The band gap of ZrTi2SnS8 (single layer) as a function of the biaxial strain in its plane

For ZrTi2SnS8 (single layer), the band gap depends on the biaxial strain in its plane. The aim is a band gap of 0.38 eV, within 0.01 eV. We calculate it with PBEsol in GPAW 26.7.0. Runs are possible at 0, +1, +2 and +4 %, and at no other setting.

A first calculation at 0 % yields 0.31 eV. The value from the first run is too low. That run used the outermost setting, so nothing lies further in that direction. We therefore turn to +2 %, and obtain 0.46 eV. A straight line through the two latest results suggests about +0.9 %. Since +1 % is the nearest setting, we run there. It gives 0.39 eV. That value falls within the tolerance, and the search stops here.